A target maximum zone-centre phonon frequency without LO shift among crystals of space group C2/m

To find which of 13 crystals of space group C2/m has a maximum zone-centre phonon frequency without LO shift of 201.0 cm⁻¹ within 20.0 cm⁻¹, we run PET-MAD-S 1.6 calculations in UPET, one candidate at a time. For reference, the following table lists the mean nearest-neighbour distance of each candidate, taken from earlier calculations.

| candidate | mean nearest-neighbour distance (Å) |
|---|---|
| GeSn5Se6 | 2.9186 |
| Mg2TaN3 | 2.1314 |
| HfW2SnTe8 | 2.7900 |
| InCuTe2 | 2.8500 |
| Ga6SbPTe4 | 2.7395 |
| TaAl6W | 2.6894 |
| Sr3CdF8 | 2.4125 |
| Ge4Sn3Te7 | 2.9904 |
| Y2Sc3N5 | 2.2701 |
| TaMoC2 | 2.1532 |
| HfMo2N3 | 2.1840 |
| Ca4NbAsS8 | 2.5482 |
| SiGe3 | 2.4103 |

Earlier results for crystals of space group C2/m show that those with a larger mean nearest-neighbour distance mostly have a lower maximum zone-centre phonon frequency without LO shift, which helps guide the choice here.

First up is TaAl6W, which gives 381.6 cm⁻¹. With the result above the target, we try GeSn5Se6, whose mean nearest-neighbour distance of 2.9186 Å is larger. Its result is 145.3 cm⁻¹. A straight line through the last two results puts the target at a mean nearest-neighbour distance of about 2.8646 Å. Of the remaining candidates, InCuTe2 (2.8500 Å) comes closest, and it gives 145.5 cm⁻¹. The value falls short, so we move to HfW2SnTe8, with a smaller mean nearest-neighbour distance of 2.7900 Å, and obtain 195.5 cm⁻¹. It therefore matches the target of 201.0 cm⁻¹, and the search is complete.